Which of 12 crystals of two elements has a density of 6.843 g/cm³, within 0.400 g/cm³? The density is calculated with PET-OMAD-S in UPET, one candidate at a time. Known mean atomic masses of the candidates:

| candidate | structure | mean atomic mass (u) |
|---|---|---|
| MgC2 | P4_2/mnm | 16.1 |
| Cd3As2 | Pn-3m | 97.4 |
| PtSi | CsCl type | 111.6 |
| Li2S | antifluorite | 15.3 |
| Ge3P4 | Fd-3m | 48.8 |
| ZrV2 | cubic Laves | 64.4 |
| SnO2 | P6_422 | 50.2 |
| ZnHg | WC type | 133.0 |
| Cu3Ag | I4/mmm | 74.6 |
| Si5Ge3 | Pm | 44.8 |
| HfN | WC type | 96.2 |
| Al3Ag | P6_3/mmc | 47.2 |

The choice is guided by a trend seen in earlier results for crystals of two elements: where the mean atomic mass is higher, the density is mostly higher.

We start with Si5Ge3, which gives 3.558 g/cm³. The last value is too low. Choosing a higher mean atomic mass leads to Cu3Ag, with a mean atomic mass of 74.6 u, which gives 9.763 g/cm³. From a linear estimate, the target corresponds to a mean atomic mass of roughly 60.6 u. We therefore calculate ZrV2, whose mean atomic mass of 64.4 u is nearest to this, and obtain 6.722 g/cm³. Since this value is within the tolerance of the target, the crystal is the one sought, found after three runs.